Here it is shown how one of 13 crystals that contain cobalt can be found with a maximum zone-centre phonon frequency without LO shift within 10.00 cm⁻¹ of 269.24 cm⁻¹. Each calculation is made with MACE-MPA-0 in MACE 0.3.16 and covers a single candidate. From earlier calculations, the mean nearest-neighbour distance is already available for every candidate. These values are shown below.

| candidate | mean nearest-neighbour distance (Å) |
|---|---|
| Co2NiCu (Cm) | 2.47 |
| FeCoSi4 (R-3m) | 2.33 |
| Co3NiCu4 (P4/mmm) | 2.49 |
| Al2FeCo4Mo (R-3m) | 2.49 |
| MgCo2O3 (P3m1) | 2.00 |
| CoNiIrSi6 (P3m1) | 2.34 |
| Fe2CoPd (P3m1) | 2.55 |
| Fe2Co3Ni2Pd (Pmm2) | 2.52 |
| FeCo2Sn3 (Cmmm) | 2.63 |
| Sr2MnCoO5 (P4/mmm) | 2.05 |
| TiAl8CoNi4 (P2/m) | 2.45 |
| TaCo4Mo (F-43m) | 2.49 |
| Fe6CoPt5 (P4/mmm) | 2.64 |

The choice of candidates can be guided by earlier results for crystals that contain cobalt. In those, the maximum zone-centre phonon frequency without LO shift was mostly lower when the mean nearest-neighbour distance was larger.

First, FeCo2Sn3 is calculated, and a value of 232.57 cm⁻¹ is found. This result is too low, so a crystal with a smaller mean nearest-neighbour distance is chosen next: Fe2CoPd, whose mean nearest-neighbour distance is 2.55 Å. It gives 221.90 cm⁻¹. The result for Fe2CoPd has moved away from the target, against the rule of thumb. So mean nearest-neighbour distance is not all that counts, and the search is continued. A smaller mean nearest-neighbour distance should bring the value up, so Co2NiCu is chosen, with 2.47 Å. Its result is 263.37 cm⁻¹. The crystal that was sought has thus been found.